The question considered is which biaxial strain in the (001) plane brings the volume per atom of SrSe (rock salt) to 29.821 Å³, with a tolerance of 0.090 Å³. It is answered by PBEsol calculations in SIESTA. Results exist for the settings -3.6, -2.4, -1.2 and 0 % only. Intermediate settings were not computed.

The first run, at −1.2 %, gives 29.208 Å³. As stretching a crystal usually gives it more volume, and the value obtained so far was too low, the search continued with 0 %. The result was 29.823 Å³. This is within the tolerance, and the search ends here.